Screening crystals that contain copper for a wanted transverse speed of sound

We are looking among 8 crystals that contain copper for one with a transverse speed of sound of 2.18 km/s, to within 0.03 km/s. Each candidate is calculated separately with EAM in LAMMPS. For each candidate, the mean nearest-neighbour distance is known from earlier calculations and is given in the following table.

```
candidate,mean nearest-neighbour distance (Å)
Co2NiCu (P2/m),2.5090
CoNi4Cu (Cm),2.4867
FeCoNiCu (Pmm2),2.5011
Co3Ni4Cu (P3m1),2.4979
CoCu2Ag (P2/m),2.6510
CoNi2Cu (P4mm),2.4889
Co5Cu3 (Pmm2),2.4963
Co2Cu4PdPt (P4mm),2.5474
```

To pick candidates we lean on earlier results for crystals that contain copper: those with a larger mean nearest-neighbour distance mostly have a lower transverse speed of sound.

We begin with CoCu2Ag and obtain 1.85 km/s.

Below target, so we go to Co2Cu4PdPt, whose mean nearest-neighbour distance is smaller at 2.5474 Å. Result: 2.04 km/s.

The result is below the target. We move to a smaller mean nearest-neighbour distance and pick Co2NiCu (2.5090 Å), which gives 2.78 km/s.

No crystal was found in this search. The rule we followed, read together with the values calculated so far, puts the mean nearest-neighbour distance of the wanted crystal between 2.5090 Å and 2.5474 Å. We have no untried candidate in that interval, so the search stops. Of everything computed, Co2Cu4PdPt came nearest, with 2.04 km/s.